Target: a minimum direct gap of 0.449 eV, within 0.060 eV. Candidates: 11 crystals of space group Cm. Method: PBEsol in the unnamed plane-wave code, one candidate per run.

From earlier calculations, the candidates have the following formation energies:

```
candidate     formation energy (eV/atom)
Y2ScBN4                           -1.277
MgZn3Se4                          -0.790
AlGa4As4P                         -0.354
Y3Al2GaIn2N8                      -0.841
Y2ScAlN4                          -1.591
Ga6SbAsP4                         -0.319
MgCu2SiSe3S                       -0.574
Si2Sn                              0.136
Y2ScGaN4                          -1.371
ZnCd2HgS4                         -0.497
YScTa2O8                          -3.193
```

Earlier results for crystals of space group Cm show that a higher formation energy mostly goes with a smaller minimum direct gap. This guides the choice.

For Ga6SbAsP4, the first candidate, the minimum direct gap comes out as 0.735 eV. Above the target. Next is Si2Sn, whose formation energy is higher at 0.136 eV/atom, giving 0.461 eV. The search ends here. This crystal meets the target of 0.449 eV.